Search among 11 crystals that contain indium for one with an elastic constant C33 of 179.03 GPa, with a tolerance of 9.00 GPa. The elastic constant C33 of each candidate is calculated in turn, with SevenNet-l3i5 in SevenNet. Earlier calculations already give the formation energy of every candidate, listed below.

| candidate | structure | formation energy (eV/atom) |
|---|---|---|
| Al3InO6 | R-3 | -2.54 |
| GaInSb2 | R-3m | 0.01 |
| Sc2GaInS6 | R3 | -1.17 |
| In2CdSnO6 | P-6m2 | -1.30 |
| InAg2BS4 | I-4 | -0.33 |
| Zr3Ti3In2C2 | P-4m2 | -0.58 |
| MgHfInC | P-6m2 | -0.31 |
| AlInCu2O4 | P-3m1 | -1.52 |
| AlGa4InP6 | P3m1 | -0.40 |
| In6AsN5 | P31m | 0.10 |
| Ga2In2Sb3P | R3m | -0.15 |

Guiding the choice: in earlier results for crystals that contain indium, those with a higher formation energy mostly had a lower elastic constant C33.

A first calculation on Sc2GaInS6 returns 106.85 GPa. Below target, so the next pick is AlInCu2O4, whose formation energy, -1.52 eV/atom, is lower. Result: 448.33 GPa. A linear estimate from the last two results places the target near a formation energy of -1.24 eV/atom. The closest remaining candidate is In2CdSnO6 (-1.30 eV/atom), which gives 113.09 GPa. Search closed without a result. The target was 179.03 GPa, and from the completed runs and the search rule the formation energy needed falls between -1.52 eV/atom and -1.30 eV/atom. For the candidates still untried, every formation energy lies outside that range. In2CdSnO6's result of 113.09 GPa came closest.